Finding the strain along [1-100] under uniaxial stress that gives ZrHfN2 (P-6m2) a target density

Calculations with LAK, done in VASP, are used to find the strain along [1-100] under uniaxial stress at which the density of ZrHfN2 (P-6m2) comes to 10.19 g/cm³, within a tolerance of 0.01 g/cm³. For reference, the available settings are -0.5, 0, +0.5 and +1 %, and no others.

A first run is made at 0 %. The result is 10.22 g/cm³.

The value so far is too high. Since stretching a crystal usually lowers its density, the next run moves to +1 %, which gives 10.16 g/cm³.

A straight line through the last two runs reaches the target at about +0.50 %. The nearest available setting is +0.5 %, which gives 10.19 g/cm³.

With this, the target of 10.19 g/cm³ is reached within the tolerance, and no further runs are needed.